### The biaxial strain in the (001) plane that gives Ga5InN6 (Cm) a chosen in-plane stress

The task is to find a biaxial strain in the (001) plane for Ga5InN6 (Cm). At that biaxial strain in the (001) plane, the in-plane stress should be 2.899 GPa, within 0.600 GPa. Calculations with PET-OMat-S in UPET answer this. The settings at which a calculation may be performed are restricted to -2, -1, +1 and +2 %.

The first result is 5.658 GPa. It comes from the run at +2 %. So far the result was too high. It is known that more stretching needs more tensile stress. That pointed to −1 % as the next setting. The run gave −3.136 GPa. A linear estimate puts the target near +1.1 %. The nearest setting available is +1 %. There the result is 2.892 GPa. This is within the tolerance. The search ends here.